The question here is at which share of N replaced by C the lattice parameter b of TaVN2 (Pmm2) reaches 2.935 Å, within 0.006 Å. Calculations with PBE in the unnamed code are used to answer it. The available settings are limited to 0, 25, 50, 75 and 100 %, and no runs are possible between or beyond them.

Starting at 75 %, the calculation gives 2.947 Å.

Since the result is too high and the direction is not known from a single run, we try 25 %. This gives 2.897 Å.

Because the target lies between the values found at 25 % and 75 %, the setting 50 % in between is tried. It gives 2.918 Å.

Between 50 % and 75 %, two adjacent settings, the result passes through 2.935 Å, yet neither setting lands within the tolerance. The closest result is 2.947 Å, from 75 %. A linear estimate places 2.935 Å at roughly 65 %.